Crystals that contain rubidium: matching a target maximum zone-centre phonon frequency without LO shift

Among 11 crystals that contain rubidium, one with a maximum zone-centre phonon frequency without LO shift of 378.0 cm⁻¹ is sought. The tolerance is 20.0 cm⁻¹. Candidates are calculated one after the other with SevenNet-l3i5 in SevenNet. Each candidate already has a calculated bulk modulus. The values are as follows.

```
candidate          structure  bulk modulus (GPa)
RbLaSn2O6             P4/mmm              144.52
RbLaRu2O6             P4/mmm              167.95
RbLiTa2O6             P4/mmm              190.58
Cs2RbBr3              I4/mmm               10.23
RbIn6Ni4               P-6m2               60.67
RbBaFe4As4              Cmmm               60.54
Cs2RbI3               I4/mmm                7.97
RbBiO2                  R-3m               64.10
CsRbGa6                   Cm               28.00
RbSnF3      cubic perovskite               43.82
Rb3K3Au2O2             P-4m2               17.84
```

Among crystals that contain rubidium, a higher bulk modulus mostly goes with a higher maximum zone-centre phonon frequency without LO shift. Earlier results show this. The choice of candidate follows from it.

First candidate: Cs2RbI3. The calculation gives 61.3 cm⁻¹. That is too low. The next candidate has a higher bulk modulus. It is RbBiO2, with a bulk modulus of 64.10 GPa. It gives 371.0 cm⁻¹. That is the crystal looked for. No further candidates are needed.